**The thickness of a film with (10-10) faces at which CoCuSn2 (P-3m1) reaches a given work function**

The question here is what thickness of a film with (10-10) faces brings the work function of CoCuSn2 (P-3m1) to 4.309 eV, within 0.010 eV. Runs with r2SCAN in VASP are used to find it. The geometries were not relaxed with the method used for the values here, but with PBEsol. Calculations exist at 3.4, 6.9, 10.3 and 13.8 Å. Settings in between were not run.

The first setting tried is 10.3 Å, and the result is 4.347 eV.

Too high so far. A second point is needed to find the direction, and the run at 3.4 Å gives 4.533 eV.

That moved away from the target. The search therefore turns to 13.8 Å, on the other side, which gives 4.302 eV.

The result is within the tolerance, so the search stops here.